Locating the biaxial strain in the (001) plane at which BP (zinc blende) reaches a set maximum zone-centre phonon frequency without LO shift

Target: a maximum zone-centre phonon frequency without LO shift of 808 cm⁻¹ for BP (zinc blende), give or take 4 cm⁻¹. The setting to find is the biaxial strain in the (001) plane. Calculations are done with LDA in CP2K. The available settings are -3, -1.5, 0, +1.5 and +3 %. There are no runs at any other setting.

The first run is at 0 % and gives 828 cm⁻¹. Too high, and one run alone gives no direction. At −1.5 % the result is 847 cm⁻¹. Draw a straight line through the last two points: it hits the target near +1.6 %. We take +1.5 %, the closest setting, and get 810 cm⁻¹. This lies within the tolerance of the target, and the search is done.